The objective is a density of 7.84 g/cm³ for SrHfRu4Si4 (C2/m), to within 0.01 g/cm³, by adjusting the biaxial strain in the (010) plane. Each run is a PET-MAD-S 1.6 calculation in UPET 0.3.1. Only the following settings can be evaluated: -1.6, -0.8, 0, +0.8 and +1.6 %.

At -0.8 %, the initial run gives 8.05 g/cm³. With the result too high, the next setting is chosen on the side indicated by physics: stretching a crystal usually lowers its density. The run at +0.8 % returns 7.90 g/cm³. A straight line through the last two runs reaches the target at about +1.44 %. The nearest available setting is +1.6 %, which gives 7.84 g/cm³. This meets the tolerance, and the search is complete after three runs.